The thickness of a film with (11-20) faces at which CdS (wurtzite) reaches the wanted minimum direct gap

You wanted to know what thickness of a film with (11-20) faces brings the minimum direct gap of CdS (wurtzite) to 1.88 eV, give or take 0.03 eV. I ran PBEsol calculations in VASP to find out. We can run at 4.1, 6.2, 8.3 and 10.3 Å, but not at anything in between or beyond those.

Starting at 10.3 Å, I obtained 1.73 eV.

The first run used a setting at one end of the range, and its result was too low. That leaves only the settings on one side, so I tried 8.3 Å next, which gave 1.87 eV. That falls within the tolerance, so no further runs were needed.